The question is which biaxial strain in the (001) plane brings the volume per atom of Pd3Sn (Cu3Au type) to 15.286 Å³, within 0.020 Å³. Each run uses PBEsol in the unnamed code. The search is limited to runs at -3, -2, -1 and 0 %.

The first run, at 0 %, gives 15.695 Å³. So far the result is too high, and stretching a crystal usually gives it more volume. The search therefore moves to -2 %: 15.427 Å³. A linear estimate from the last two runs puts the target near -3.1 %. The closest setting, -3 %, yields 15.278 Å³. That is close enough to 15.286 Å³, within tolerance, so no further run is made.

Run log, in the order the calculations were made:

| strain (%) | volume per atom (Å³) |
|---|---|
| 0 | 15.695 |
| -2 | 15.427 |
| -3 | 15.278 |